### Locating a crystal of specified band gap among crystals that contain hafnium

Candidates are drawn from 9 crystals that contain hafnium, and for each in turn the band gap is calculated with HSE06@PBE in GPAW. The aim is a value of 2.414 eV, within 0.090 eV. The calculations start from structures relaxed beforehand with PBEsol.

The following table gives the known mean atomic mass of every candidate.

```
candidate,structure,mean atomic mass (u)
HfMoO5,C2/m,50.63
HfSn3S8,R-3m,65.92
SrHfS3,P4mm,72.46
HfAl2PbO6,I-42m,53.56
Sr2HfO4,I4/mmm,59.68
Hf2GeN4,P2_1/m,69.38
ZrHf5N6O3,Cm,74.38
Hf5GeN8,Pm,76.94
Ba4HfSnPb2O12,I4/mmm,72.65
```

For crystals that contain hafnium, earlier calculations indicate that the band gap is mostly smaller where the mean atomic mass is higher. The selection of candidates follows this trend. For HfMoO5, the first candidate, the band gap comes out at 3.642 eV. The result exceeds the target. The next candidate is therefore Sr2HfO4, whose mean atomic mass is higher at 59.68 u, and it yields 5.515 eV. The value for Sr2HfO4 departs from the target rather than approaching it, so the mean atomic mass is only a partial guide. With the result above the target, Hf5GeN8 follows, having a mean atomic mass of 76.94 u, which is higher. Its result is 2.423 eV. That result is within the tolerance, and this crystal is therefore the one sought.